BN (P-6m2): finding the biaxial strain in the (0001) plane that gives the wanted mean nearest-neighbour distance

Target: a mean nearest-neighbour distance of 1.399 Å for BN (P-6m2), within 0.004 Å. To get there, the biaxial strain in the (0001) plane is changed and each run is calculated in Quantum ESPRESSO with rev-vdW-DF2. Calculations are limited to -4.5, -3, -1.5 and 0 %.

At 0 % the result is 1.450 Å.
Current value too high. As stretching a crystal usually moves its atoms apart, -3 % is the setting to try now. It gives 1.407 Å.
Right direction, too short a step. The next run at -4.5 % gives 1.385 Å.
Neither -4.5 % nor -3 % comes within the tolerance, though 1.399 Å lies between their results and no setting lies between them. Nearest: -3 %, with 1.407 Å. Drawing a straight line between the results gives about -3.5 %.